Using PBE in CP2K 2026.2, candidates among 14 crystals of space group I-4m2 are calculated one by one until one has an effective electron mass within 0.080 mₑ of 1.978 mₑ.

From earlier calculations, the candidates have the band gaps shown in the table.

| candidate | band gap (eV) |
|---|---|
| MgHg2S3 | 0.44 |
| MgCd4TeS4 | 0.56 |
| YTaSi2O8 | 3.29 |
| Sc2GeSe4 | 0.50 |
| AlGa4As5 | 0.36 |
| AlIn2AsP2 | 0.65 |
| LaLuV2O8 | 2.89 |
| LaYP2O8 | 5.42 |
| Ga3As2P | 0.54 |
| YTi2TaO8 | 2.66 |
| Zn5TeS4 | 0.90 |
| ScAl2N3 | 2.42 |
| AlIn2As2P | 0.39 |
| La2Zr3ZnO10 | 2.64 |

Since earlier results for crystals of space group I-4m2 mostly pair a larger band gap with a larger effective electron mass, this trend directs the search.

1. The search begins with YTi2TaO8, which gives 1.049 mₑ.
2. To bring the value up, LaYP2O8 is taken next, since its band gap is larger (5.42 eV). The result is 2.525 mₑ.
3. To bring the value down, YTaSi2O8 is taken next, since its band gap is smaller (3.29 eV). The result is 1.973 mₑ.

Here the crystal meets the target of 1.978 mₑ, and no further candidates need checking.